The volume per atom of Sr2HfSnO6 (C2/m) depends on the biaxial strain in the (001) plane. The setting at which it reaches 14.115 Å³, within 0.030 Å³, is located here by calculations with PBE in ABINIT. The available settings are restricted to -1, 0, +1 and +2 %, and no intermediate values can be computed.

At 0 %, the starting point, the result is 13.774 Å³.

At this stage the result is too low. It is known that stretching a crystal usually gives it more volume, and the search therefore moves to +2 %, where the value is 14.133 Å³.

The deviation from the target is within the tolerance, and the search ends here.